At what strain along [0001] under uniaxial stress does the mean nearest-neighbour distance of GeSn (wurtzite) reach 2.6503 Å, to within 0.0010 Å? We answer this with calculations using PBEsol in the unnamed code. The choice is restricted to -2.4, -1.2, 0, +1.2 and +2.4 %, since these are the only settings at which a run can be made.

At 0 %, the starting point, the result is 2.6431 Å.

So far the value is too low. Physics gives a clear hint here: stretching a crystal usually moves its atoms apart. Following that hint, we move to +2.4 % and obtain 2.6503 Å. This result lies within the tolerance, which completes the search.